# Screening crystals of space group P6/mmm by volume per atom

One at a time, 13 crystals of space group P6/mmm are calculated with PBE in VASP 6.6.1 until one shows a volume per atom of 19.64 Å³, within 0.80 Å³.

The table below lists the mean atomic mass, already known, for each candidate.

\begin{tabular}{lr}
\hline
candidate & mean atomic mass (u) \\
\hline
Ga2GeSe2 & 74.0 \\
Li2Zn3S & 40.3 \\
BP2 & 24.3 \\
EuMoN2 & 69.0 \\
SiB4C & 13.9 \\
WTe & 155.7 \\
Ta2SiO3 & 73.0 \\
CaSb & 80.9 \\
Li2AlO & 14.2 \\
NaW & 103.4 \\
LiPr3N2 & 76.3 \\
Mo5Te & 101.2 \\
CdSb2O2 & 77.6 \\
\hline
\end{tabular}

Among crystals of space group P6/mmm, a higher mean atomic mass has mostly gone with a larger volume per atom in earlier results, and this guides the search.

The search starts with Ga2GeSe2, which gives 31.70 Å³. Too high a result calls for a lower mean atomic mass, and BP2, with 24.3 u, gives 11.86 Å³. Linear estimation from the last two results suggests a mean atomic mass of about 43.8 u. Nearest among those left is Li2Zn3S, with 40.3 u, which gives 17.79 Å³. With the result below the target, EuMoN2 is chosen for its higher mean atomic mass of 69.0 u. It gives 19.47 Å³. The crystal thus meets the target within the tolerance, and the search ended.